# Screening crystals that contain tin for a chosen band gap

I looked among 14 crystals that contain tin for a band gap of 2.334 eV, within 0.100 eV. The band gap was calculated for one candidate after another, with LDA in Quantum ESPRESSO 7.5. All calculations start from structures that I relaxed earlier with r2SCAN. For all candidates, the mean atomic mass was known beforehand. It is listed here.

```
candidate          structure  mean atomic mass (u)
ZnSnP2                 P-4m2                 61.51
KSnI2Br                 Amm2                 98.30
GeSnTeSe                 R3m                 99.48
V3GeSnC3                Pmm2                 47.52
Rb2SnBr6               Fm-3m                 85.45
Ge2SnN4                   Pm                 45.71
ZrSn3O8                I-42m                 47.95
Zr3SnO8                I-42m                 43.36
Ti6AlSn                P-6m2                 54.11
Li2MgSnS4                 Pc                 35.64
GeSnPb3C3               Pmm2                106.12
Zr3Hf3AlSn                R3                119.35
SnTe2                  Fd-3m                124.64
CsSnI3      cubic perovskite                126.46
```

I relied on a trend seen in earlier results for crystals that contain tin: where the mean atomic mass is higher, the band gap mostly falls.

My first calculation was for Ge2SnN4. The result is 1.130 eV. The result lies below the target, so the next candidate was Li2MgSnS4, with a lower mean atomic mass of 35.64 u. Its result is 2.387 eV. This crystal is the one I was looking for.